Picking one of the crystals that contain selenium by its minimum direct gap

I searched 10 crystals that contain selenium for one with a minimum direct gap of 3.14 eV, allowing 0.08 eV either way. The minimum direct gap of each candidate came from a separate HSE06 calculation in VASP. The structures were not relaxed with the same method. That step had been done with PBE+D3(BJ) beforehand. The mean atomic mass of every candidate was known beforehand. Here it is:

| candidate | structure | mean atomic mass (u) |
|---|---|---|
| WSeS | R3m | 98 |
| ScBi2SbTe4Se2 | Pm | 125 |
| Cu2WSe2S2 | Cmm2 | 76 |
| BiSbTe2Se | Pm | 133 |
| SiSe2 | I-42d | 62 |
| Bi4Te3Se3 | Pm | 146 |
| ZrSnSeS3 | P3m1 | 64 |
| Bi2Sb2Te5Se | Cm | 138 |
| W2SeS3 | Pmn2_1 | 90 |
| GaInSeS | P-6m2 | 74 |

A helpful pattern from earlier work on crystals that contain selenium is that those with a higher mean atomic mass mostly have a smaller minimum direct gap. We can use that to decide which candidate to try. The search begins with WSeS. Its minimum direct gap is 2.30 eV. This is less than the target, which points toward a lower mean atomic mass. ZrSnSeS3, with 64 u, gives 2.06 eV. Against expectation, the result for ZrSnSeS3 is further from the target. The mean atomic mass is evidently not the whole story, so the search continues. Since the value falls short, the next candidate is SiSe2, whose mean atomic mass of 62 u is lower. The result is 3.11 eV. This crystal is the answer, since its result is within the tolerance of the target.